### Matching a wanted shear modulus within crystals of space group Fm-3m

This part records a search among 10 crystals of space group Fm-3m for a shear modulus of 17 GPa, within 3 GPa. Each candidate was calculated on its own with PBEsol in VASP. From earlier calculations I already have the volume per atom of every candidate. They are listed here:

```
candidate   volume per atom (Å³)
Ca2OsH6                   10.177
Cs2CdPbI6                 44.605
Cs2AlInCl6                29.759
Ba3Sr                     56.319
SrYPb6                    28.834
Ba2TaAsO6                 14.068
SrCaTi2O6                 11.599
Ba2TiPbO6                 14.073
Cs2ZrBr6                  34.962
Cs2SnCl6                  30.819
```

Earlier results show that, among crystals of space group Fm-3m, a larger volume per atom mostly goes with a lower shear modulus. This guided which candidate I tried next.

First I calculated Ca2OsH6 and got 44 GPa. Too high. I picked Ba2TiPbO6 next, with a larger volume per atom of 14.073 Å³, and obtained 86 GPa. Here Ba2TiPbO6 went the wrong way, contrary to the rule of thumb. Clearly more than the volume per atom matters, and I went on from there. Since the result was too high, the next candidate needed a larger volume per atom. I chose Cs2ZrBr6, with 34.962 Å³, and got 6 GPa. From a linear estimate through the last two results, the target lies near a volume per atom of 32.090 Å³. The closest remaining candidate is Cs2SnCl6, at 30.819 Å³. It gave 6 GPa. Since the result was too low, the next candidate needed a smaller volume per atom. I chose SrYPb6, with 28.834 Å³, and got 17 GPa. This crystal is the one I was looking for, so the search ends here.